We sought which of 12 crystals that contain germanium has an effective hole mass of 2.2 mₑ, within 0.1 mₑ, calculating the effective hole mass one candidate at a time with PBEsol in GPAW. The following table collects the minimum direct gaps of the candidates, which are known from earlier calculations.

| candidate | minimum direct gap (eV) |
|---|---|
| CsGeBr3 (R3m) | 0.415 |
| Zn2GeO3 (P6_3mc) | 0.985 |
| Hf2GeSnO8 (Cmm2) | 2.439 |
| Si9Ge (Cm) | 0.818 |
| ZrTiGePbO6 (Pmm2) | 2.683 |
| Si7Ge (Amm2) | 0.524 |
| Hf2GeSnO8 (Immm) | 1.938 |
| SiGe2SnO8 (C2) | 2.927 |
| MgTi2GeO6 (R3) | 1.918 |
| HfCd2GeO6 (R3) | 2.107 |
| Zr3GeO8 (I-42m) | 4.186 |
| TiGe3O6 (P4/mmm) | 1.867 |

Earlier results for crystals that contain germanium show that those with a larger minimum direct gap mostly have a larger effective hole mass. This guides the choice among the candidates.

The first candidate is SiGe2SnO8, with a calculated effective hole mass of 3.2 mₑ. The value lies above the target, and the next candidate, HfCd2GeO6, has a smaller minimum direct gap of 2.107 eV. It yields 2.2 mₑ. With this result, the search has found the crystal it was looking for, after two runs.